The aim is to find, among 9 crystals of space group R3, one whose Young's modulus is 73.2 GPa within 5.0 GPa. Candidates are done one at a time, with MACE-MPA-0 in MACE.

The volume per atom of each candidate is known from earlier calculations. The table lists it.

```
candidate   volume per atom (Å³)
LiTiSnBiO6                 12.38
GaCuSi2O6                   9.36
Ti2MnZnO6                  11.07
ScTiAl2O6                   9.78
HfAl2SnO6                  11.10
AlIn3S6                    21.31
NiPd3Si4                   13.45
LiAlSn2O6                  10.93
La5ScO9                    16.17
```

Earlier results on crystals of space group R3 give a trend. Where the volume per atom is larger, the Young's modulus is mostly lower. The choice of candidate follows it.

1. Ti2MnZnO6 goes first and gives 154.6 GPa.
2. The value is too high. So the next pick is La5ScO9, whose volume per atom is larger, at 16.17 Å³. It gives 79.1 GPa.
3. The result is above the target, so a crystal with a larger volume per atom comes next. This is AlIn3S6, with 21.31 Å³. Its result is 69.4 GPa.

This is the crystal sought. The search took three runs.